This entry looks for a mean nearest-neighbour distance of 2.0689 Å, to within 0.0100 Å, among 12 crystals of space group I-42m, calculating one candidate at a time with MACE-MPA-0 in MACE 0.3.16.

The mean atomic mass of each candidate is already known and is listed below.

| candidate | mean atomic mass (u) |
|---|---|
| LaSc2BiO6 | 53 |
| ZnBeSn2As4 | 76 |
| NaHf2SbO6 | 60 |
| LiHf2SbO6 | 58 |
| KHf2SbO6 | 61 |
| Ga4Fe2WMoGe4 | 80 |
| Ge7Sn | 78 |
| NaLaSn2O6 | 50 |
| LaTi2FeO6 | 39 |
| Au2HgSiSe4 | 117 |
| GaInCu2Se4 | 78 |
| GaInTl2Se4 | 114 |

For crystals of space group I-42m, past results show a higher mean atomic mass usually together with a larger mean nearest-neighbour distance. Candidates are picked accordingly.

Starting with Au2HgSiSe4, the result is 2.4600 Å.

Above target, so the next pick is ZnBeSn2As4, whose mean atomic mass, 76 u, is lower. Result: 2.4049 Å.

With the value too high, LaTi2FeO6 comes next for its lower mean atomic mass of 39 u, and it gives 2.0666 Å.

Close enough to 2.0689 Å. This crystal is the one, found after three runs.